The aim is to identify, among 13 crystals of space group C2/m, one with a density of 11.8 g/cm³ within 0.3 g/cm³, and to this end the candidates are calculated one at a time with PET-OMAD-S in UPET. The mean atomic mass of each candidate is already known and is listed in the table below.

```json
[
  {"candidate": "Zr6Al5Ga", "mean atomic mass (u)": 62.7},
  {"candidate": "YSc2GaN4", "mean atomic mass (u)": 38.1},
  {"candidate": "Sc2AlIn3N6", "mean atomic mass (u)": 45.4},
  {"candidate": "TaZnCdN3", "mean atomic mass (u)": 66.8},
  {"candidate": "TiTaC2", "mean atomic mass (u)": 63.2},
  {"candidate": "W2Mo5", "mean atomic mass (u)": 121.1},
  {"candidate": "ZrHf3N4", "mean atomic mass (u)": 85.3},
  {"candidate": "Cu5Pt", "mean atomic mass (u)": 85.5},
  {"candidate": "YSc5N6", "mean atomic mass (u)": 33.1},
  {"candidate": "Y2SiGeO7", "mean atomic mass (u)": 35.5},
  {"candidate": "W7Mo", "mean atomic mass (u)": 172.9},
  {"candidate": "Ca2Nb2O7", "mean atomic mass (u)": 34.4},
  {"candidate": "LiTa2AgTe6", "mean atomic mass (u)": 124.2}
]
```

Previous results for crystals of space group C2/m suggest a common trend: where the mean atomic mass is higher, the density is mostly higher as well, and the search draws on this.

Starting with Ca2Nb2O7, the calculation gives a density of 3.6 g/cm³. Since this is too low, a crystal with a higher mean atomic mass is taken next: W2Mo5, with a mean atomic mass of 121.1 u, which gives 13.0 g/cm³. Since this is too high, a crystal with a lower mean atomic mass is taken next: Cu5Pt, with a mean atomic mass of 85.5 u, which gives 11.8 g/cm³. With this result, the crystal in question is identified as the one that was sought, after three runs in total.